Out of 11 crystals that contain aluminium, the search looks for one with a band gap of 1.9 eV ± 0.1 eV. Each candidate is calculated in turn with LDA in CP2K. Values of formation energy from earlier calculations are available for all candidates and are shown here.

| candidate | formation energy (eV/atom) |
|---|---|
| Sc2Al2GaN5 (R3m) | -1.58 |
| MnAlCdAgO4 (I-4) | -1.68 |
| ScAl2In2N5 (C2/m) | -1.00 |
| YAlCO (P6_3mc) | -1.81 |
| Al2In5As5P2 (R3m) | -0.28 |
| ScAl3N4 (Pm-3m) | -1.69 |
| AlGa2As3 (Imm2) | -0.38 |
| AlGa3As2P2 (Fmm2) | -0.42 |
| AlSb2P3 (P-3m1) | -0.01 |
| Al7As2P3N2 (Cm) | -0.71 |
| AlGaInSb3 (Imm2) | -0.14 |

Earlier results for crystals that contain aluminium show that those with a higher formation energy mostly have a smaller band gap. This guides the choice of the next candidate.

The first candidate is AlGa3As2P2, with a band gap of 1.3 eV. Since the result is below target, ScAl2In2N5 is chosen for its lower formation energy of -1.00 eV/atom. It gives 2.0 eV. With this result the target of 1.9 eV is met within the tolerance, and this crystal is therefore the answer.